Finding the pressure that gives Al4C3 (R-3m) a chosen elastic constant C11

The pressure is varied for Al4C3 (R-3m). The aim is an elastic constant C11 of 431 GPa, with a tolerance of 5 GPa. VASP 6.6.1 computes each run with PBEsol. Only the following settings can be computed: 0, 5, 10, 15 and 20 GPa.

We start at 0 GPa. The result is 330 GPa. An extreme setting was tried first. The value there is too low. Only one direction is left open. Setting 10 GPa is run next. It yields 384 GPa. Draw a straight line through the last two points. It meets the target near 18.7 GPa. At 20 GPa, the closest setting, we get 432 GPa. The result is close enough to 431 GPa. No further run is needed.

The next table gives each run from this solution in sequence.

```
pressure (GPa),C11 (GPa)
0,330
10,384
20,432
```